# Adjusting the biaxial strain in the (0001) plane until AuGe2SbTe5 (P3m1) has the wanted volume per atom

The task is to find the biaxial strain in the (0001) plane at which AuGe2SbTe5 (P3m1) has a volume per atom of 28.54 Å³, within 0.04 Å³. I use PET-OMat-S calculations in UPET for it. The available runs cover -2, -1, 0, +1 and +2 %, with nothing in between.

The first run, at -1 %, gives 27.95 Å³.
So far the value comes out too low. I choose +1 % next because stretching a crystal usually gives it more volume, and it gives 28.33 Å³.
Drawing a straight line through the last two results, I expect the target near +2.1 %. I run the nearest available setting, +2 %, and get 28.52 Å³.
So +2 % does it, with 28.52 Å³, after three runs.